For GaS (P6_3/mmc) I look for the biaxial strain in the (0001) plane that brings the band gap to 0.82 eV within 0.04 eV. The runs are LDA calculations done in CP2K 2026.2. The available settings are limited to 0, +1.5, +3 and +4.5 %. No other settings can be run.

The run at 0 % comes first and gives 1.38 eV. I began at an extreme setting, and the value came out too high. That leaves the settings on a single side, and of these I take +3 % next. The result is 0.84 eV. This is within the tolerance, so I stop here.